### Screening crystals of three elements for a chosen mean nearest-neighbour distance

The question here is which of 9 crystals of three elements has a mean nearest-neighbour distance of 1.9798 Å, within 0.0300 Å. We calculate the mean nearest-neighbour distance one candidate at a time with revPBE+D3(BJ) in CP2K.

For every candidate we already know the mean atomic mass, listed below.

| candidate | structure | mean atomic mass (u) |
|---|---|---|
| Na3SbS3 | R3c | 41.0 |
| AlInO3 | P6_3/mmc | 38.0 |
| Ga4Sb3P | P-43m | 84.4 |
| AlGaF6 | R-3 | 26.3 |
| SnPbAs2 | R3m | 118.9 |
| Cd4Te3Se | P-43m | 113.9 |
| Mg3CdF8 | C2/m | 28.1 |
| MgPbS2 | P4/mmm | 73.9 |
| SiPbAs2 | R3m | 96.3 |

To choose the next candidate, we lean on earlier results for crystals of three elements, which show that those with a higher mean atomic mass mostly have a larger mean nearest-neighbour distance.

1. The first candidate is Cd4Te3Se, which gives 2.7198 Å.
2. Too high. Na3SbS3, whose mean atomic mass is 41.0 u, is lower in mean atomic mass and gives 2.6288 Å.
3. The result exceeds the target, so a lower mean atomic mass is needed. AlGaF6 has 26.3 u and gives 1.8337 Å.
4. From the last two results, a straight line says we need a mean atomic mass of roughly 29.0 u. Among the remaining crystals, Mg3CdF8 is nearest with 28.1 u. Its result is 2.0429 Å.

One thing to write down before we move on: this search finished without a hit. The rule we searched by and the numbers so far both point to a mean atomic mass between 26.3 u and 28.1 u, yet none of the candidates left untried has one in that range. Of everything we ran, Mg3CdF8 came closest, at 2.0429 Å.